Candidates are drawn from 12 crystals of four elements, and for each in turn the mean nearest-neighbour distance is calculated with PBEsol in the unnamed plane-wave code. The aim is a value of 2.0712 Å, within 0.0300 Å. The mean atomic mass of each candidate is already known and is listed below.

```
candidate     structure  mean atomic mass (u)
Gd2GaAu2Sb        P-6m2                   150
GaTlCu2S4         I-42m                    66
Zn2CdSe2S          P3m1                    72
YAgTeO             P3m1                    85
Ti5In2CoN2       I4/mmm                    56
Ta3Nb3Co4Cu2     I4/mmm                    99
TiWSiC             Pmm2                    68
BaSrZr2O6         Fm-3m                    50
RbAuI2Br            P-1                   123
Sr2NbAlO6         Fm-3m                    39
Ba2ZnMoO6         Fm-3m                    53
MgZn2Te2Se           Cm                    82
```

Within crystals of four elements, earlier work shows that a larger mean nearest-neighbour distance is mostly found together with a higher mean atomic mass, and candidates are chosen accordingly.

The search begins with Ti5In2CoN2, which gives 2.1893 Å. The value lies above the target, so Sr2NbAlO6, whose mean atomic mass of 39 u is lower, is calculated next, giving 2.0814 Å. With the target of 2.0712 Å met within the tolerance, the search ends here, after two runs, with this crystal.